**Finding the pressure that gives CaC2 (I4/mmm) a chosen maximum zone-centre phonon frequency without LO shift**

Suppose we need the maximum zone-centre phonon frequency without LO shift of CaC2 (I4/mmm) to be 1876 cm⁻¹, within 2 cm⁻¹. We find the pressure that achieves this by calculating with PBEsol in VASP 6.6.1 at one setting after another. Runs were not possible at arbitrary settings. We could use 0, 5, 10 and 15 GPa and no others.

A first run at 0 GPa returns 1862 cm⁻¹. With the starting setting at one extreme and its result too low, the remaining options all lay in one direction. Following that direction, 10 GPa was run next and gave 1886 cm⁻¹. A linear estimate from the last two runs puts the target at roughly 5.8 GPa. The nearest setting available is 5 GPa, and the run there yields 1875 cm⁻¹. This result meets the target within the tolerance, so we stopped the search at this point.